This search looks for the pressure that brings the change in volume per atom of Rh (fcc) to -1.45 %, with a tolerance of 0.10 %, using MEAM calculations run in LAMMPS 22 Jul 2025. The calculations are restricted to the following settings: 2, 4, 6 and 8 GPa.

At 2 GPa, the starting point, the result is -0.73 %.

Since the value from the first run is too high and that run already used the end of the range, every remaining candidate lies on one side. The next candidate, 4 GPa, gives -1.42 %. This is within the tolerance, and the search ends with two runs in total.